We seek, among 12 crystals of space group Cmmm, one with a formation energy of -3.497 eV/atom (tolerance 0.100 eV/atom). Candidates are calculated one by one with r2SCAN+rVV10 in the unnamed code.

Each candidate's mean atomic mass is already available and is listed here.

```
candidate     mean atomic mass (u)
Zn2CdCo6Si3                   56.8
HfSiSn2O8                     47.7
Mn3Cd2Re3Ge4                 103.2
RbKAl2Br8                     68.1
SrCaZr2O6                     40.6
SiSn2PbO8                     50.1
RbKAl2F8                      27.5
ZrTi3O8                       30.2
SiGeSn2O8                     38.8
Ba4Zr5PbO15                   58.1
Sb4TeSO4                      71.1
ZrTi2Pb3O9                    63.5
```

Earlier results suggest that, for crystals of space group Cmmm, a higher mean atomic mass usually comes with a higher formation energy, so we choose accordingly. The first candidate is Zn2CdCo6Si3. Its formation energy comes out at -0.204 eV/atom. Above target, so the next candidate has a lower mean atomic mass. This is RbKAl2F8, at 27.5 u, giving -3.692 eV/atom. The linear estimate for the mean atomic mass is about 29.1 u. The nearest candidate left is ZrTi3O8 (30.2 u), giving -3.444 eV/atom. We have found the crystal matching -3.497 eV/atom, after three runs.